**The band gap of crystals that contain cadmium: locating a crystal with a wanted value**

The task is to find which of 12 crystals that contain cadmium has a band gap of 1.906 eV, within 0.100 eV. For this, the band gap of one candidate after another is calculated with PBEsol, using GPAW.

The formation energy of each candidate is known from earlier calculations and is listed in the following table.

```
candidate    structure  formation energy (eV/atom)
Zn2Cd3Pt3         Pmm2                      −0.218
Zn3CdSe4O12        P-1                      −1.065
K3Mg2CdF9        P-3m1                      −2.988
ZnCdCl4            I-4                      −1.129
GaCdPd10As2       Pmmm                      −0.446
ZnCd3Te2S2        Cmm2                      −0.487
CdSnS3             R32                      −0.450
CdHgTeS         P4/mmm                      −0.191
CdHg2S3           P3m1                      −0.361
Cd6Te3Se2S          Pm                      −0.467
AlCdNO          Pmc2_1                      −1.299
CaZnCd2O4         Amm2                      −1.540
```

For crystals that contain cadmium, the formation energy and the band gap have mostly moved in opposite directions in earlier results: a higher formation energy went with a smaller band gap. The next candidate is chosen on this basis.

1. The calculation is first made for ZnCdCl4, giving 3.512 eV.
2. A higher formation energy should bring the value down, so GaCdPd10As2 is chosen, with −0.446 eV/atom. Its result is 0.000 eV.
3. A straight line through the last two results puts the target at a formation energy of about −0.817 eV/atom. Of the remaining candidates, Zn3CdSe4O12 comes nearest, with −1.065 eV/atom, and gives 3.388 eV.
4. A linear estimate from the last two results gives a formation energy of about −0.794 eV/atom for the target. Among those left, ZnCd3Te2S2 is nearest with −0.487 eV/atom. It gives 0.478 eV.

Here a search is seen to end without a result. The guiding rule and the values obtained so far suggest that the wanted formation energy lies between −1.065 eV/atom and −0.487 eV/atom. However, no remaining candidate has a formation energy in this window, so no further run is made. The closest value, 0.478 eV, belongs to ZnCd3Te2S2.